**Searching crystals that contain cadmium for a wanted longitudinal speed of sound**

Here we search among 10 crystals that contain cadmium for one with a longitudinal speed of sound of 3.928 km/s, within 0.070 km/s. Each candidate is calculated in turn with PET-MAD-S 1.6 in UPET. The following table summarises what earlier calculations tell us about the volume per atom of each candidate.

| candidate | volume per atom (Å³) |
|---|---|
| MgCdSi2As4 (I-4) | 23.694 |
| Zn3Cd3Se2S4 (P3m1) | 23.444 |
| Cd5Te4Se (I-4) | 33.882 |
| Cd4PbS5 (I4/mmm) | 21.540 |
| Cd2As2O7 (C2/m) | 13.727 |
| CdHg3Te3S (Pmm2) | 32.866 |
| Mg2ZnCdSe4 (Cm) | 25.946 |
| Mg10TlCd (C2) | 22.411 |
| CaY4CdSe8 (F-43m) | 29.833 |
| Cd2Ge2AsP3 (C2) | 23.141 |

Earlier results for crystals that contain cadmium show that those with a larger volume per atom mostly have a lower longitudinal speed of sound, and we use this to guide the choice.

Our first choice is CdHg3Te3S. Its longitudinal speed of sound is 2.866 km/s.

The result is below the target, so we pick a crystal with a smaller volume per atom. MgCdSi2As4, at 23.694 Å³, gives 4.932 km/s.

Going by a linear estimate through the last two results, the target lies at a volume per atom near 28.151 Å³. Among the remaining crystals, CaY4CdSe8 is closest with 29.833 Å³, and it gives 3.959 km/s.

So this is the crystal in question, and no further candidates need to be checked.